Adjustment of biaxial strain in the (001) plane to reach a prescribed band gap for AlIn6P7 (I-4m2)

For AlIn6P7 (I-4m2), the biaxial strain in the (001) plane giving a band gap of 0.51 eV within 0.02 eV is located with LDA calculations in VASP. The settings available for runs are limited to 0, +1.5, +3 and +4.5 %.

The calculation at +3 % yields 0.66 eV. This is too high, and the direction is not yet known, so a second run is made at +4.5 %. It gives 0.51 eV. Since the target is reached within the tolerance, the search is complete.